Question: at which share of Pt replaced by Pd does the lattice parameter c of Pt4Si3Ge (Pm) reach 6.0745 Å, within 0.0100 Å? Calculations with PET-MAD-S 1.6 in UPET answer it. Runs are possible only at 0, 25, 50, 75 and 100 %.

At 75 %, the first result is 6.1673 Å.

That is too high. One run does not show which way to go, so a second run follows at 25 %. It gives 6.0683 Å. This lies within the tolerance, so the search ends after two runs.